### Target mean nearest-neighbour distance of ZrN (rock salt) and the share of N replaced by C that yields it

The aim is to find the share of N replaced by C that brings the mean nearest-neighbour distance of ZrN (rock salt) to 2.3206 Å, within 0.0030 Å. We answer this with r2SCAN in the unnamed plane-wave code. The available settings are limited to 0, 25, 50, 75 and 100 %.

At 0 %, the first calculation yields 2.2930 Å. Because the first run already sits at the end of the available range and its result is too low, the search continues on the one remaining side with 50 %, which yields 2.3223 Å. This value is within the tolerance, which ends the search.